The target is an electron affinity of 3.9 eV, with a tolerance of 0.1 eV. There are 8 films that contain indium to choose from. We calculate them one at a time, with r2SCAN+rVV10 in the unnamed plane-wave code. All structures had been relaxed in advance. That relaxation used r2SCAN, a different method.

Here is a table of the band gap for all candidates. The values come from earlier calculations.

| candidate | crystal structure | film | band gap (eV) |
|---|---|---|---|
| Al2GaIn2As5(11-20) | R3m | 6.2 Å | 0.7 |
| AlInP2(11-20) | R3m | 4.0 Å | 2.4 |
| GaIn3P4(010) | Cm | 4.1 Å | 2.1 |
| GaInAg2Se4(100) | I-4 | 15.0 Å | 0.7 |
| CrIn2TeO8(010) | Cmmm | 6.9 Å | 0.4 |
| Al2In3As5(11-20) | R3m | 4.2 Å | 2.0 |
| Ga2In3As5(11-20) | R3m | 8.4 Å | 1.3 |
| AlGa2InSb4(11-20) | R3m | 8.8 Å | 1.0 |

For films that contain indium, a larger band gap mostly goes with a smaller electron affinity. Earlier results show this. It helps us pick the next candidate.

We start with Al2In3As5(11-20). The calculation gives 3.6 eV.

This falls short of the target. Next we look for a smaller band gap. We take Ga2In3As5(11-20), whose band gap is 1.3 eV. It yields 3.9 eV.

Here we have found the crystal we were looking for. No more candidates need checking.